**What pressure gives Ti2MoN3 (Immm) the density we want?**

The aim is to find the pressure that gives Ti2MoN3 (Immm) a density of 6.833 g/cm³, within 0.010 g/cm³. This is worked out with a series of calculations using r2SCAN in VASP 6.6.1. The choice is limited to the settings that can actually be calculated, namely 0, 4, 8 and 12 GPa.

The first run, at 0 GPa, gives 6.665 g/cm³. With the current value too low, we can use a simple physical fact. Pressure raises the density. Following this, the search moves to 4 GPa and obtains 6.749 g/cm³. The last two runs, joined by a straight line, reach the target at roughly 8.0 GPa. So the next run is at 8 GPa, the nearest setting available, giving 6.829 g/cm³. This is close enough to the target of 6.833 g/cm³, and the search stops.